**Adjusting the strain along [11-20] under uniaxial stress to reach a set volume per atom in Co3Ni2Pd5 (P3m1)**

The strain along [11-20] under uniaxial stress at which the volume per atom of Co3Ni2Pd5 (P3m1) attains 13.22 Å³, within 0.01 Å³, was located by means of EAM calculations in LAMMPS 22 Jul 2025. Runs are available at -1.5, 0, +1.5 and +3 % and at no other settings.

The search started at 0 %, where the value obtained was 13.17 Å³.

The current result was too low, and given that stretching a crystal usually gives it more volume, the appropriate next setting was +1.5 %. This run returned 13.22 Å³.

The result is within the tolerance, and no further runs were needed. In total the search took two runs.